**Which biaxial strain in the (11-20) plane gives Rb5CuSe3 (P-62m) the right density**

So, for Rb5CuSe3 (P-62m): which biaxial strain in the (11-20) plane brings its density to 3.202 g/cm³, to within 0.005 g/cm³? We'll work it out with PBE, using the unnamed code. The runs are limited to 0, +1, +2 and +3 %, with nothing in between.

We start at 0 % and get 3.244 g/cm³. So far the result is too high. The physics helps here: stretching a crystal usually lowers its density. Following that, we pick +1 %, which comes out at 3.205 g/cm³. That's within the tolerance of the target, so we can stop here.